# Finding the biaxial strain in the (10-10) plane that gives SiO2 (P6_222) a target volume per atom

We look for the biaxial strain in the (10-10) plane at which SiO2 (P6_222) has a volume per atom of 14.329 Å³, within 0.030 Å³, using PET-OMat-S calculations in UPET. Calculations are available only at the following settings: -2.4, -1.2, 0, +1.2 and +2.4 %.

A first calculation at 0 % yields 14.018 Å³.

The value so far is too low. Since stretching a crystal usually gives it more volume, the next run moves to +1.2 %, which gives 14.180 Å³.

From the last two runs, a linear estimate gives about +2.3 %. The closest available setting, +2.4 %, yields 14.338 Å³.

Here the result meets the tolerance, and the search ends.